To find which of 11 crystals of space group P3m1 that contain nitrogen has an elastic constant C11 of 109 GPa within 10 GPa, we run PET-MAD-S 1.6 calculations in UPET 0.3.1, one candidate at a time. From earlier calculations, we have the following values of formation energy for the candidates.

```
candidate     formation energy (eV/atom)
Ga3SbPN                            -0.09
Al3AsN2                            -0.90
TaAl2WN4                           -0.95
Y3ScIn4B4N12                       -0.56
AlGa2In3AsN5                       -0.30
Ga5BAs2N4                          -0.34
Zr2Ti2NbWN6                        -1.46
TaNbN                              -0.94
Al3Ga3AsN5                         -0.84
Sc2AlGa3N6                         -1.07
ZrHf2C2N                           -1.45
```

The choice is guided by earlier results for crystals of space group P3m1 that contain nitrogen: those whose formation energy is higher mostly have an elastic constant C11 that is lower.

1. Our first calculation, for Sc2AlGa3N6, yields 474 GPa.
2. With the result above the target, we try Ga3SbPN, whose formation energy of -0.09 eV/atom is higher. Its result is 108 GPa.

This is the crystal we were looking for, so the search stops here.